On the biaxial strain in the (001) plane required for a specified volume per atom in YSc2In2N5 (Imm2)

This section seeks the biaxial strain in the (001) plane for which YSc2In2N5 (Imm2) attains a volume per atom of 12.62 Å³, allowing a deviation of 0.02 Å³. The volume per atom is calculated with PBEsol using the unnamed code. Runs were possible at -0.8, 0, +0.8 and +1.6 % only, and the discussion below is confined to these settings.

As a starting point, the calculation at 0 % gives 12.35 Å³. At +0.8 %, the calculation gives 12.49 Å³. This setting was selected because the preceding value was too low and because stretching a crystal usually gives it more volume. Drawing a straight line through the two most recent results, the target would be met at approximately +1.54 %. The calculation is therefore made at +1.6 %, the nearest available setting, and gives 12.63 Å³. As this value is within the tolerance of the target, the search is concluded, having required three runs in total.